This section looks at the volume per atom of ZrHfMo4N6 (P312). We look for the biaxial strain in the (0001) plane where it equals 10.49 Å³, within 0.02 Å³. All runs use r2SCAN in VASP 6.6.1. Only the following settings are possible for the runs: -1, -0.5, 0, +0.5 and +1 %.

We begin with a run at 0 %. It gives 10.64 Å³. The result was too high, so the setting had to change. From physics, stretching a crystal usually gives it more volume. This points to -0.5 %, which gave 10.56 Å³. A linear estimate from the last two runs gives about -0.94 %. The closest setting we have is -1 %. The run there gives 10.48 Å³. This is within the tolerance, and the search is finished.